This search aims to find the biaxial strain in the (001) plane at which AlCo2CuO4 (C2/m) attains a strain normal to the plane of -1.39 %, to within 0.10 %, using PBE calculations in SIESTA 5.4.2. Runs were possible at -1.5, -0.75, +0.75 and +1.5 % and at no other settings, which limits the question to these points.

At -1.5 %, the initial run gives 1.46 %. The value so far was too high. Because a crystal that is stretched in a plane usually gets thinner across it, the next run used -0.75 %, which gave 0.71 %. A linear estimate from the last two runs points to about +1.35 %, so we run at +1.5 %, the closest available setting, and obtain -1.46 %. The result falls within the tolerance, which ends the search after three runs.